### Tuning the mean nearest-neighbour distance of LiTaO3 (R3c) by strain along [11-20] under uniaxial stress

At which strain along [11-20] under uniaxial stress does the mean nearest-neighbour distance of LiTaO3 (R3c) come to 1.9288 Å, within 0.0004 Å? We answer this with PET-MAD-S 1.6+D3(BJ) calculations in UPET. Calculations are available only at -1.5, -0.75, 0, +0.75 and +1.5 %.

At 0 %, the first calculation yields 1.9274 Å. The value so far is too low. Since stretching a crystal usually moves its atoms apart, the next run used +1.5 %, which gave 1.9299 Å.

A straight line through the last two runs reaches the target at about +0.84 %. The nearest available setting, +0.75 %, gives 1.9285 Å. The result meets the target of 1.9288 Å within the tolerance, ending the search after three runs.

The runs described above are listed below in the order in which they were made.

```
strain (%)  mean nearest-neighbour distance (Å)
0                                        1.9274
1.5                                      1.9299
0.75                                     1.9285
```